Which of 11 crystals of three elements has a Debye temperature of 356.48 K, within 20.00 K? Candidates are calculated one at a time with LDA using the unnamed plane-wave code.

Earlier calculations give the volume per atom for every candidate. They are listed here.

```
candidate,structure,volume per atom (Å³)
Pd2As3P,P1,18.111
WMoO4,Cmmm,10.651
ScPO4,I-4,21.183
YPdSn,half-Heusler,22.790
Ga2AsP,R3m,20.750
ZrTiN2,P4/mmm,10.474
LuTaO4,Pc,11.621
FeNiPt2,P4/mmm,12.832
ScAlO3,R-3,9.720
In4SbN3,P-43m,18.805
Si2Sn3C,I-4m2,22.423
```

Among crystals of three elements, a larger volume per atom usually goes with a lower Debye temperature. The search uses this to pick the next candidate.

For Ga2AsP, the first candidate, the Debye temperature is 386.08 K.

This lies above the target. Next is ScPO4, whose volume per atom is larger, at 21.183 Å³. Its result is 363.79 K.

The search is complete after two runs. This crystal meets the target.